Finding the right pressure for a target density of states near the Fermi level of ZrTi (CsCl type)

At what pressure is the density of states near the Fermi level of ZrTi (CsCl type) equal to 1.69 states/eV per atom, within 0.03 states/eV per atom? We settle this with PBE calculations in VASP. Calculations can be done at 0, 5, 10 and 15 GPa and at no other settings.

Starting at 10 GPa, we obtain 1.83 states/eV per atom. Too high so far. A second run at 5 GPa, to learn the direction, gives 2.00 states/eV per atom.

Going by a straight line through the two latest runs, the target sits at about 14.1 GPa. We run at 15 GPa and obtain 1.69 states/eV per atom. That meets the target, so we stop after three runs.